A target refractive index among crystals of two elements

Which of 13 crystals of two elements has a refractive index of 2.19, within 0.06? We calculate the refractive index for one candidate at a time, using LDA in VASP 6.6.1. Earlier calculations give the band gap of each candidate. The table below lists these values.

```
candidate,structure,band gap (eV)
AlN,wurtzite,4.368
BP,zinc blende,1.161
SiO2,P4_32_12,5.505
RbF,rock salt,5.671
BaCl2,Pnma,4.642
SiO2,fluorite,1.838
BSb,zinc blende,0.698
MgO2,Pa-3,3.977
BaI2,Pnma,2.909
BeO,P4_2/mnm,7.375
BeSe,zinc blende,2.398
AlAs,zinc blende,1.319
La2O3,P-3m1,3.725
```

In earlier results for crystals of two elements, crystals with a larger band gap mostly show a lower refractive index. The choice of candidate follows this trend.

The first candidate is MgO2, which gives 1.74.

We are below the target, so the next crystal should have a smaller band gap. BeSe fits, with 2.398 eV, and gives 2.47.

Following the straight line through the last two results leads to a band gap near 3.004 eV. The best match left is BaI2, at 2.909 eV. Its value is 2.19.

This is within the tolerance of the target, so this crystal is the one we were looking for.